At what biaxial strain in the (100) plane does TaPb2BiO6 (Amm2) reach an in-plane stress of -1.63 GPa, to within 0.30 GPa? To find out, we run PBEsol calculations in VASP at several settings. The settings available for a run are -3, -1.5, +1.5 and +3 %, and nothing in between.

Our first setting is -3 %, which gives -3.26 GPa. The result so far is too low. Since more stretching needs more tensile stress, the next run moves to -1.5 %, which gives -1.49 GPa. This is within the tolerance of the target, so the search stops here. Interpolated between runs, the setting for exactly -1.63 GPa comes to about -1.62 %.